Our goal is a crystal with a Young's modulus of 386.42 GPa, allowing 20.00 GPa either way. There are 14 crystals of space group I4_1/amd to choose from, and each calculation, done with PET-OMat-S in UPET, covers one of them.

The table below lists the mean nearest-neighbour distance of each candidate, known from earlier calculations.

```
candidate	mean nearest-neighbour distance (Å)
MnB	1.99
TaVC2	2.15
BaLi4N2	2.11
ZrO2	2.08
HfCdN2	2.22
WB	2.11
YScN2	2.30
HfNiN2	2.17
TiB	2.10
TiSiS4	2.20
MoB	2.10
SrAg2S2	2.51
ScZn2	2.75
SrSi2	2.61
```

Earlier results for crystals of space group I4_1/amd show that those with a larger mean nearest-neighbour distance mostly have a lower Young's modulus. We use this to guide the choice.

Starting with HfCdN2, we get 214.18 GPa.

Since the result is too low, MnB comes next. Its mean nearest-neighbour distance of 1.99 Å is smaller. The calculation gives 394.72 GPa.

So this crystal is the one we were looking for.